Calculations with PBE+D3(BJ) in the unnamed plane-wave code are used to determine the biaxial strain in the (001) plane at which the mean nearest-neighbour distance of AlB5AsN5 (Cm) equals 1.5330 Å, within a tolerance of 0.0010 Å. Only the settings -1.5, -1, -0.5 and 0 % can be used in the calculations.

A first calculation is made at 0 %. The result is 1.5349 Å. It is known that stretching a crystal usually moves its atoms apart. With the present value too high, the search therefore continues with −0.5 %, and the result is 1.5299 Å. Although the target of 1.5330 Å lies between the results for −0.5 % and 0 %, which are adjacent among the available settings, neither is close enough. Setting 0 % comes closest, with 1.5349 Å. Interpolating linearly, the target would be reached at about −0.19 %.